To find where the volume per atom of Zn3CdO4 (R3m) equals 12.71 Å³ within 0.02 Å³, we vary the biaxial strain in the (0001) plane and calculate each setting with PBEsol in VASP 6.6.1. We compute this quantity only at -1.5, -0.75, 0, +0.75 and +1.5 %.

The search begins at −1.5 %, which yields 12.61 Å³. Because stretching a crystal usually gives it more volume and the present value is too low, we choose 0 % as the next setting. It gives 12.83 Å³. A linear estimate from the last two runs puts the target near −0.82 %, so we run at −0.75 %, the closest available setting, and obtain 12.72 Å³. The result meets the tolerance, and no further runs are needed.